We want to find the pressure at which Y4MgZnSe8 (F-43m) attains a lattice parameter a of 11.46 Å, to within 0.01 Å. This is done with a series of calculations using MACE-MPA-0+D3(BJ) in MACE 0.3.16. The settings available for the runs are limited to 0, 0.5, 1 and 2 GPa.

At 0 GPa, the initial run gives a value of 11.49 Å.

The result up to this point is too high. It is known that pressure usually shortens the lattice parameters, so the setting has to be shifted accordingly, and with 0.5 GPa the calculation gives 11.46 Å. The result is close enough to the target value of 11.46 Å to fall within the tolerance, and the search is complete after two runs.